Which biaxial strain in the (0001) plane gives GaIn3O6 (R3) a minimum direct gap of 1.70 eV, within 0.01 eV? Runs with RPBE in SIESTA settle the question. The geometries used here had been relaxed with PBEsol. Calculations are available only at the following settings: -1.5, -0.75, 0, +0.75 and +1.5 %.

At 0 %, the first run yields 1.66 eV. Since the value is too low and its trend unknown, a second run is made at −1.5 %. It yields 1.73 eV. The last two runs, joined by a straight line, meet the target at about −0.86 %. The run at −0.75 %, the nearest available, gives 1.70 eV. This is within the tolerance, which ends the search after three runs.